Finding the strain along [001] under uniaxial stress at which ZrMo3Te8 (Pm) reaches a wanted density

For ZrMo3Te8 (Pm), we ask which strain along [001] under uniaxial stress gives a density of 7.16 g/cm³, with a tolerance of 0.01 g/cm³, and answer it with rVV10 runs in the unnamed plane-wave code. Runs can be performed at -1.2, 0, +1.2 and +2.4 %, but not at any intermediate setting.

Starting at 0 %, we obtain 7.11 g/cm³.
Because stretching a crystal usually lowers its density, a value that is too low points toward -1.2 %. That run gives 7.16 g/cm³.
This is within the tolerance, so the search ends here after two runs.